Target lattice parameter a of La3Ti2N3O4 (I-4m2): search over pressure

Calculations with PET-OMat-S in UPET were used to determine the pressure at which the lattice parameter a of La3Ti2N3O4 (I-4m2) reaches 3.89 Å, within 0.01 Å. No settings other than 0, 4, 8 and 12 GPa were considered in the calculations.

The value obtained in the first run, at 4 GPa, is 3.92 Å. The next run used 12 GPa, which gave 3.87 Å. This setting was chosen on the side indicated by physics, since pressure usually shortens the lattice parameters and the preceding value was too high. By a linear estimate from the last two runs, the target lies at about 8.8 GPa. The run is made at the nearest available setting, 8 GPa, and gives 3.89 Å. The deviation from the target is within the tolerance. The search was therefore closed.